# A crystal with a target formation energy from a set of crystals of 5 elements

Which of 9 crystals of 5 elements has a formation energy of −1.752 eV/atom within 0.090 eV/atom is determined by AM05 calculations in SIESTA, one candidate at a time. Earlier calculations provide the volumes per atom below for the candidates.

| candidate | volume per atom (Å³) |
|---|---|
| ScAlGaIn3N6 (Cm) | 13.87 |
| Ti2Tl2AsPSe10 (Cm) | 29.06 |
| ZnSnPb6Te5Se3 (Amm2) | 30.79 |
| Ti2TaNbSi2Ge2 (Pmm2) | 15.64 |
| LaScAlBiO6 (R3) | 13.10 |
| BaMgHfTiO6 (F-43m) | 12.86 |
| NbVZnCdO7 (P1) | 13.80 |
| SrLi2TaNbO7 (I4mm) | 11.89 |
| HfTiWMoO8 (Pm) | 11.36 |

Earlier results for crystals of 5 elements show that those with a larger volume per atom mostly have a higher formation energy, which guides the choice.

First, SrLi2TaNbO7 is calculated: −2.796 eV/atom. Too low, so we move to a larger volume per atom: Ti2TaNbSi2Ge2, with 15.64 Å³, gives −0.428 eV/atom. A linear estimate from the last two results gives a volume per atom of about 13.54 Å³. The closest remaining candidate, NbVZnCdO7 at 13.80 Å³, yields −2.063 eV/atom. Linear estimation from the last two results suggests a volume per atom near 14.15 Å³. Among the remaining crystals, ScAlGaIn3N6 with 13.87 Å³ is closest and gives −0.629 eV/atom. No untried candidate has a volume per atom between 13.80 Å³ and 13.87 Å³, the interval that the results and the search rule give for a target of −1.752 eV/atom. The search therefore stops here. The nearest value was −2.063 eV/atom, for NbVZnCdO7.